# Screening crystals of space group C2/m by density

Here the task is to find, among 13 crystals of space group C2/m, a crystal with a density of 5.61 g/cm³, within 0.09 g/cm³. The density is calculated in VASP with PBE, candidate by candidate.

The following table gives the known mean atomic mass of every candidate.

<table>
<tr><th>candidate</th><th>mean atomic mass (u)</th></tr>
<tr><td>CdPbTe2</td><td>143.70</td></tr>
<tr><td>AlBiO3</td><td>56.79</td></tr>
<tr><td>HfTiPt2S8</td><td>72.75</td></tr>
<tr><td>Cd2SeS</td><td>83.96</td></tr>
<tr><td>AlRh</td><td>64.95</td></tr>
<tr><td>Mg5CuO6</td><td>23.42</td></tr>
<tr><td>PtMoPb2H12</td><td>44.85</td></tr>
<tr><td>Al5Co2Ru3</td><td>55.60</td></tr>
<tr><td>ZrTa2C3</td><td>81.53</td></tr>
<tr><td>NbAs2</td><td>80.92</td></tr>
<tr><td>SiGe3O8</td><td>31.16</td></tr>
<tr><td>Sr2HfSnO6</td><td>56.84</td></tr>
<tr><td>Pb4SeS3</td><td>125.49</td></tr>
</table>

Among crystals of space group C2/m, a higher mean atomic mass has mostly gone together with a higher density in earlier results, and the choice of candidates follows this trend.

HfTiPt2S8 is taken first, with a result of 5.78 g/cm³.

To bring the value down, a crystal with a lower mean atomic mass is needed. AlRh, with 64.95 u, gives 7.72 g/cm³.

The result for AlRh moved away from the target, against the rule of thumb, so the mean atomic mass is not all that counts. The search goes on. Since the value is too high, Mg5CuO6 is chosen next for its lower mean atomic mass of 23.42 u. It yields 4.04 g/cm³.

By a linear estimate, a mean atomic mass of about 41.14 u should meet the target. Among the remaining crystals, PtMoPb2H12 lies nearest with 44.85 u. Its result is 6.28 g/cm³.

The last two results, joined by a straight line, point to a mean atomic mass of about 38.44 u. The next candidate is SiGe3O8, whose mean atomic mass of 31.16 u comes closest, and it gives 5.56 g/cm³.

It is thus the crystal that was looked for.